At which biaxial strain in the (0001) plane does the minimum direct gap of LaBr3 (P6_3/m) come to 4.48 eV? The tolerance is 0.01 eV. To answer this, I ran HSE06 calculations in Quantum ESPRESSO. The structures used here come from an earlier relaxation with PBEsol. We were limited to runs at -2.4, -1.2, 0, +1.2 and +2.4 %.

I started at 0 %. This gives 4.57 eV. This is too high. One result is not enough to tell which way to change the setting. I therefore tried +1.2 %, which gives 4.51 eV. The value moved toward the target, but it did not reach it. So I went further, to +2.4 %. The result is 4.44 eV. Between +1.2 % and +2.4 % there is no further setting. The target of 4.48 eV lies between their two results. Still, both are outside the tolerance. Of the two, +1.2 % comes closest with 4.51 eV. A linear estimate gives about +1.7 % for the target.